# Finding a crystal with a given effective electron mass among crystals that contain antimony

The search covers 12 crystals that contain antimony. Sought: an effective electron mass of 0.101 mₑ within 0.010 mₑ, calculated with r2SCAN in VASP, one candidate per run. Known band gap per candidate, taken from previous calculations:

| candidate | band gap (eV) |
|---|---|
| ScGe2SbTe5 (Cm) | 0.407 |
| Sb2O3 (P-3m1) | 0.627 |
| GaB5Sb2As4 (Cm) | 0.494 |
| Zr2Pb4Sb2O13 (Imm2) | 1.923 |
| K4ZnSb2 (C222_1) | 1.436 |
| Ba2LaSbO6 (R-3) | 4.844 |
| Ga4SbAsP2 (Pm) | 0.602 |
| KNa5Sb2 (P3m1) | 0.877 |
| Al5GaSb2P4 (Cm) | 0.921 |
| AgSbS2 (Pnma) | 1.470 |
| Al4GaSb2As3 (R3m) | 0.428 |
| Al4SbAsP2 (I-42m) | 1.227 |

Guide for the search: in crystals that contain antimony, earlier results pair a larger band gap mostly with a larger effective electron mass. First candidate: Zr2Pb4Sb2O13, with an effective electron mass of 0.366 mₑ. Since the value is above the target, Al4GaSb2As3 follows, with its smaller band gap of 0.428 eV. It gives 0.095 mₑ. The target was 0.101 mₑ, and this crystal meets it. Search stopped after two runs.